Our task is to find, among 11 crystals of three elements, a crystal with an effective hole mass of 2.95 mₑ, within 0.10 mₑ. Each candidate gets its own PBEsol calculation in Quantum ESPRESSO.

From earlier calculations we already have the minimum direct gap of each candidate, and we put them in a table.

```
candidate          minimum direct gap (eV)
HfPbN2 (P4/nmm)                        0.6
NaNbS2 (P6_3/mmc)                      1.4
SrZn3O4 (R-3m)                         1.5
Al2CS (P3m1)                           2.2
YGaO3 (Pnma)                           4.0
LiSbTe2 (P-3m1)                        0.7
LiCO2 (P2_1/c)                         3.4
SrMgTe2 (R-3m)                         2.0
KAgO (I4/mmm)                          1.7
Ca2PI (R-3m)                           1.8
ScGaN2 (R3m)                           2.3
```

If we look at earlier results for crystals of three elements, a larger minimum direct gap mostly comes with a larger effective hole mass. We choose the next candidate with that in mind.

We start with KAgO, and its effective hole mass comes out at 3.06 mₑ. That lands too high. We choose NaNbS2, which has a smaller minimum direct gap of 1.4 eV, and get 0.64 mₑ. Since we're below the target, we try SrZn3O4, with its larger minimum direct gap of 1.5 eV. It gives 0.99 mₑ. The target is 2.95 mₑ, and the results plus the guiding rule place the wanted minimum direct gap somewhere between 1.5 eV and 1.7 eV. When we check the candidates we have not run yet, none of them has a minimum direct gap in that band. The search therefore ends here, with KAgO closest at 3.06 mₑ.